Which thickness of a film with (010) faces gives SiGeO4 (P2_1/c) a mean nearest-neighbour distance of 1.780 Å, within 0.001 Å? Runs with PBE in the unnamed plane-wave code settle it. Calculations can be done at 4.4, 6.6, 8.7 and 10.9 Å and at no other setting.

The search starts at 8.7 Å, with a result of 1.775 Å. Too low. One point gives no direction, so the next run is at 6.6 Å, with 1.772 Å. Wrong direction. The next run is on the other side, at 10.9 Å, with 1.780 Å. The result lies within the tolerance, so no further run is needed.

Below are the runs in sequence, as described above.

| thickness (Å) | mean nearest-neighbour distance (Å) |
|---|---|
| 8.7 | 1.775 |
| 6.6 | 1.772 |
| 10.9 | 1.780 |